Target lattice parameter a for ZrTiPb2O6 (P4/mmm): search over pressure

For ZrTiPb2O6 (P4/mmm), the pressure giving a lattice parameter a of 5.595 Å within 0.003 Å is located by calculations with LDA in SIESTA. Calculations are available only at the following settings: 0, 2.5, 5 and 7.5 GPa.

Starting at 0 GPa, the calculation returns 5.640 Å.
It is known that pressure usually shortens the lattice parameters. As the value was too high, the search moved to 5 GPa, and the result was 5.595 Å.
The result agrees with the target of 5.595 Å within the tolerance, so no further runs were made.